For BaCoSO (Cmcm), the question is which strain along [010] under uniaxial stress gives a volume per atom of 18.45 Å³ within 0.01 Å³. Each run is a PBEsol calculation in VASP. Calculations are available only at 0, +0.75, +1.5 and +2.25 %.

Starting at 0 %, the run gives 18.32 Å³. The last result is too low. As stretching a crystal usually gives it more volume, the next candidate is +0.75 %, whose run gives 18.36 Å³. Drawing a straight line through the last two runs puts the target near +2.44 %. The closest available setting is +2.25 %, which gives 18.45 Å³. The result meets the target of 18.45 Å³ within the tolerance. The search is complete.